The task is to find, among 12 crystals that contain indium, a crystal whose minimum direct gap lies within 0.070 eV of 1.027 eV. Candidates are calculated one after the other with r2SCANh in VASP 6.6.1. The crystal structures had been relaxed with r2SCAN before these calculations.

The following table lists the candidates and their mean atomic masses, which are already known.

| candidate | structure | mean atomic mass (u) |
|---|---|---|
| InAlN2 | P3m1 | 42.45 |
| AlGa4InP6 | P3m1 | 50.54 |
| Al2In3Sb3As2 | R3m | 91.35 |
| AlGa4InSb6 | P3m1 | 95.94 |
| In4AsP3 | P-43m | 78.39 |
| Ga3In2As4N | R3m | 75.25 |
| RbKNaInCl6 | F-43m | 47.51 |
| Y3Sc2InN6 | P-3m1 | 46.29 |
| AlGa4InN6 | P3m1 | 42.06 |
| AlGaIn2Sb4 | R3m | 101.67 |
| AlIn3As3N | P3m1 | 76.28 |
| AlGa4InAs6 | P3m1 | 72.52 |

Since earlier results for crystals that contain indium show that those with a higher mean atomic mass mostly have a smaller minimum direct gap, the mean atomic mass of each candidate offered a guide to where its minimum direct gap would lie. The first result is that of AlGa4InP6: 1.938 eV. The result is too high. Turning to a higher mean atomic mass, the next candidate is AlGa4InAs6 (72.52 u), which gives 1.053 eV. This matches the target of 1.027 eV, so the search stops with this crystal.